This section identifies which of 13 crystals of space group I-42m has a band gap of 1.544 eV, within 0.100 eV. The band gap is calculated for one candidate at a time with PBEsol in SIESTA.

The candidates and their previously known mean atomic mass are as follows.

```
candidate,mean atomic mass (u)
Zr2HfSiO8,43.1
Ga2CdSnAs4,83.8
Na2SrGeS4,41.8
Ga4GeSb2Se,84.3
In2CdGeBi4,156.3
ZnCu2GeSe4,72.6
Na2CdSnTe4,98.4
GaIn3Se4,91.3
LaYAl2O6,37.8
Mg2GaCuSe4,62.2
AlGa2InP4,50.6
Al4CN2O,20.5
ScZn2CuS4,45.9
```

Among crystals of space group I-42m, a higher mean atomic mass has in earlier results mostly gone together with a smaller band gap, and the selection follows this relation.

For the first candidate, Na2SrGeS4, the calculation gives 2.352 eV. As the result exceeds the target, the next candidate has a higher mean atomic mass. This is Mg2GaCuSe4, at 62.2 u, which gives 0.983 eV. Following a straight line through the two most recent results leads to a mean atomic mass near 53.8 u. The next candidate is therefore AlGa2InP4, at 50.6 u, giving 1.496 eV. This crystal thus meets the target of 1.544 eV within the tolerance and ends the search after three runs.